Picking a crystal from crystals of space group Cm that contain phosphorus by its mean nearest-neighbour distance

Calculations with PET-MAD-S 1.6 in UPET, one candidate at a time, are used to find which of 10 crystals of space group Cm that contain phosphorus has a mean nearest-neighbour distance of 2.4007 Å, allowing 0.0100 Å.

The table below lists the mean atomic mass of each candidate, which is already known.

| candidate | mean atomic mass (u) |
|---|---|
| AlInBP3 | 40.92 |
| In6SbAs3P2 | 91.45 |
| K8Sb5P | 68.04 |
| Al3Ga3As4P2 | 54.31 |
| Al5Ga3As4P4 | 47.98 |
| Ga6Sb4AsP | 84.27 |
| TaNb2P3 | 76.61 |
| Al3AsP2 | 36.30 |
| Al12Sb3As8P | 54.98 |
| Al3In3As5P | 69.25 |

Earlier results for crystals of space group Cm that contain phosphorus offer a useful guide: among them, a higher mean atomic mass mostly goes with a larger mean nearest-neighbour distance. That pattern shapes the choice of which candidate to try.

First in line is Al12Sb3As8P, with a calculated mean nearest-neighbour distance of 2.4729 Å. Being too high, the result points towards a lower mean atomic mass, so Al5Ga3As4P4 is tried next. Its mean atomic mass is 47.98 u, and it yields 2.3655 Å. A straight line through the last two results puts the target at a mean atomic mass of about 50.27 u. Of the crystals left, Al3Ga3As4P2 comes closest with 54.31 u, and it gives 2.4040 Å. This is within the tolerance of the target value, so this crystal is the answer.